**Selecting among crystals that contain indium by transverse speed of sound**

Which of 14 crystals that contain indium has a transverse speed of sound of 2.2 km/s, within 0.1 km/s? We answer this by calculating the transverse speed of sound of one candidate after another with MACE-MPA-0 in MACE.

The mean nearest-neighbour distance of each candidate is known from earlier calculations and is listed below.

```
candidate     structure  mean nearest-neighbour distance (Å)
Mn2AlGaIn2         P4mm                               2.6732
AlInAg2Te4       P222_1                               2.7468
ZrInNi2        P6_3/mmc                               2.6025
GaInCu2O4          P2/m                               1.9193
In4AgAu3O8         Imm2                               2.1149
In2BP3             P3m1                               2.2943
In3As2P            P3m1                               2.6289
Al2In6Sb5As3         C2                               2.6485
Al2In3As3P2         R3m                               2.5110
YSc2InN4          I-4m2                               2.2600
In2CdTe2Se2        Aem2                               2.7059
SrMnIn2          I4/mmm                               3.0939
Hf2In2O7           C2/m                               2.0079
InAuS2             R-3m                               2.3899
```

Earlier results for crystals that contain indium link a larger mean nearest-neighbour distance to a lower transverse speed of sound in most cases, and the candidates are chosen accordingly. The calculation begins with InAuS2 and yields 1.6 km/s. Being below the target, the result calls for a smaller mean nearest-neighbour distance. The next candidate, YSc2InN4 at 2.2600 Å, gives 4.7 km/s. A straight line through the two most recent results meets the target at a mean nearest-neighbour distance near 2.3648 Å. The nearest remaining candidate, In2BP3 with 2.2943 Å, gives 2.1 km/s. This crystal is therefore the one sought, found after three runs.